**Choice of strain along [0001] under uniaxial stress for a required c-axis lattice thermal conductivity at 300 K in MoSe2 (P6_3/mmc)**

Task: find the strain along [0001] under uniaxial stress at which the c-axis lattice thermal conductivity at 300 K of MoSe2 (P6_3/mmc) reaches 6.3 W/(m K), within 0.2 W/(m K). Calculations use r2SCAN+D3(BJ) in VASP. Runs are possible at -3, -2, -1 and 0 % only.

The first run is at -1 %. It gives 4.2 W/(m K). That is too low. One run does not show which way to go, so a second run is made at -3 %. It gives 6.4 W/(m K). The result is close enough to 6.3 W/(m K). The search ends here, after two runs.